The question is which of 13 crystals that contain vanadium has a density equal to 4.46 g/cm³ to within 0.30 g/cm³. Candidates are calculated one after another with LDA, using VASP. Each candidate is listed with its mean atomic mass, which does not need to be calculated.

<table>
<tr><th>candidate</th><th>structure</th><th>mean atomic mass (u)</th></tr>
<tr><td>V2Co</td><td>antifluorite</td><td>54</td></tr>
<tr><td>SrCaVO4</td><td>I4mm</td><td>35</td></tr>
<tr><td>Ta2VCN2</td><td>Amm2</td><td>75</td></tr>
<tr><td>Zr3V2CN4</td><td>R-3m</td><td>44</td></tr>
<tr><td>VRuO4</td><td>Cmmm</td><td>36</td></tr>
<tr><td>ZrVN2</td><td>R-3m</td><td>43</td></tr>
<tr><td>VO2</td><td>I4_1/amd</td><td>28</td></tr>
<tr><td>VAlRe2</td><td>F-43m</td><td>113</td></tr>
<tr><td>TiVRu2</td><td>Heusler</td><td>75</td></tr>
<tr><td>Hf2VIrO8</td><td>Cmm2</td><td>61</td></tr>
<tr><td>VSi3</td><td>I4/mmm</td><td>34</td></tr>
<tr><td>VCdBiO6</td><td>P-1</td><td>52</td></tr>
<tr><td>VCoO4</td><td>Cmmm</td><td>29</td></tr>
</table>

Earlier results for crystals that contain vanadium show that those with a higher mean atomic mass mostly have a higher density. This guides the choice of candidates.

Run 1, VAlRe2: 13.56 g/cm³.

Since the value exceeds the target, the search moves to a lower mean atomic mass. VSi3, at 34 u, gives 4.47 g/cm³.

This crystal is the one sought, and the search ends.